The task is to find the share of Ni replaced by Pd at which FeCo2Ni5 (Pm) has a lattice parameter b of 2.4940 Å, within 0.0100 Å, using EAM calculations in LAMMPS. The calculations can only be run at a fixed set of settings: 0, 40, 60, 80 and 100 %.

The search opens at 80 %, with a result of 2.6682 Å. This lies above the target. A second run at 100 % is needed to find the direction, and it gives 2.6946 Å. That move led away from the target. Turning around, a run at 60 % yields 2.6509 Å. That was a move in the right direction, only too short. A run further on, at 40 %, yields 2.6018 Å. Heading the right way but not yet there, the next calculation goes on to 0 %. It returns 2.4971 Å. With that, the target of 2.4940 Å is met within the tolerance after five runs.